Target volume per atom for Ga3In5Sb5P3 (Pm): search over biaxial strain in the (100) plane

For Ga3In5Sb5P3 (Pm), the biaxial strain in the (100) plane giving a volume per atom of 28.28 Å³ within 0.05 Å³ is located by calculations with PET-OMAD-S in UPET. Calculations are available only at the following settings: -1.2, 0, +1.2 and +2.4 %.

Starting at 0 %, the calculation returns 28.63 Å³. It is known that stretching a crystal usually gives it more volume. As the value was too high, the search moved to −1.2 %, and the result was 28.29 Å³. This lies within the tolerance of the target value, and the search ends here.